The question here is at which biaxial strain in the (010) plane the density of FeCo3 (Pmm2) reaches 9.005 g/cm³, to within 0.020 g/cm³. We answer it with EAM calculations in LAMMPS. Only a fixed set of settings is available for the runs, namely -3, -2, -1 and 0 %.

The first run, at 0 %, gives 8.639 g/cm³. The result so far is too low. Since stretching a crystal usually lowers its density, the next setting should lie on the side that corrects this, so we ran -1 %, which gave 8.759 g/cm³. A linear estimate from the last two runs puts the target at roughly -3.0 %. The nearest setting available is -3 %, and the run there yields 9.018 g/cm³. That is close enough to the target of 9.005 g/cm³, and no further runs were needed. In total the search took three runs.